The question considered is which biaxial strain in its plane brings the film height of CdMoSeO6 (single layer) to 7.706 Å, with a tolerance of 0.005 Å. It is answered by LDA calculations in CP2K. Results exist for the settings 0, +0.5, +1 and +1.5 % only. Intermediate settings were not computed.

The run at +1.5 %, the first of the series, gives 7.632 Å. A value that is too low at the outermost setting leaves only one direction open. This was the outcome of the first run, and the search continued with +0.5 %, which gave 7.707 Å. The result is close enough to 7.706 Å, so no further runs are needed. The search took two runs.